Search among sheets that contain iodine for a wanted band gap

We searched 13 sheets that contain iodine for one with a band gap of 2.311 eV, within 0.100 eV, calculating the band gap of each candidate in turn with r2SCAN+rVV10 in VASP 6.6.1. The mean nearest-neighbour distance of each candidate was already known from earlier calculations and is listed below.

```
candidate          form  mean nearest-neighbour distance (Å)
PbIF       single layer                                2.817
YCI            2 layers                                2.251
PbI2       single layer                                3.235
FeCoPI         3 layers                                2.228
ZrI2       single layer                                2.938
CdI2       single layer                                3.001
BiTeI          2 layers                                3.117
GeI2           3 layers                                3.003
Mg3ICl5        2 layers                                2.537
Hf2IBrN2   single layer                                2.409
TlI            3 layers                                3.303
MoPI           2 layers                                2.560
PbIBr      single layer                                3.104
```

Previous results for sheets that contain iodine pointed to a larger band gap in those with a larger mean nearest-neighbour distance, and this served as the guide for the search. The first candidate was PbIBr, whose band gap came out at 3.131 eV. Since the value was too high, the next candidate had a smaller mean nearest-neighbour distance. This was ZrI2, with a mean nearest-neighbour distance of 2.938 Å, and it gave 0.539 eV. Drawing a straight line through the last two results gave a mean nearest-neighbour distance of about 3.051 Å for the target. We chose GeI2, whose mean nearest-neighbour distance of 3.003 Å was nearest among those left, and obtained 2.272 eV. This crystal met the requirement, and no further candidates were checked.